The aim was to find which of 13 crystals of space group F-43m had a formation energy of -0.43 eV/atom, within 0.07 eV/atom. The formation energy was calculated for one candidate at a time with PBEsol in the unnamed code. Known values of the mean atomic mass for the candidates were as follows:

```
candidate  mean atomic mass (u)
CdAu5                     182.9
CsHgMoS4                   79.7
TiNi4SiO8                  31.3
Cu2AgSn                    88.4
Al5CuSe8                   59.3
TiNbAlMo                   65.9
AlNiRu2                    72.0
TiCu4Ag                    68.3
GaFe2Co                    60.1
Fe2CoSi                    49.7
MgIn4CdO8                  51.7
LaTbFe4                    86.9
Ga5CuSe8                   74.6
```

Previous results for crystals of space group F-43m indicated that the formation energy mostly rose with the mean atomic mass, those with a higher mean atomic mass having a higher formation energy. The search followed this.

1. First, LaTbFe4 was calculated: 0.01 eV/atom.
2. This was too high, so a crystal with a lower mean atomic mass came next: GaFe2Co, whose mean atomic mass was 60.1 u. It gave -0.17 eV/atom.
3. Too high, so the search moved to a lower mean atomic mass, choosing Fe2CoSi at 49.7 u. It gave -0.42 eV/atom.

Its result matched -0.43 eV/atom within the tolerance, which made it the crystal looked for.